This search looks for the share of Si replaced by Ge at which ZrTi2NbSi4 (Pm) has a lattice parameter a of 5.1541 Å, within 0.0020 Å. Each run uses PBE in CP2K. Runs are available only at 0, 6.25, 12.5 and 25 %.

Run one is at 0 % and gives 5.1183 Å. The starting setting was the most extreme one available. Its value fell short of the target. Settings on the far side do not exist, so the search moved the other way. With 6.25 %, the value is 5.1283 Å.

A straight line through the last two runs reaches the target at about 22.4 %. The nearest available setting is 25 %. It gives 5.1544 Å. This value lies close enough to the target of 5.1541 Å. The search is complete.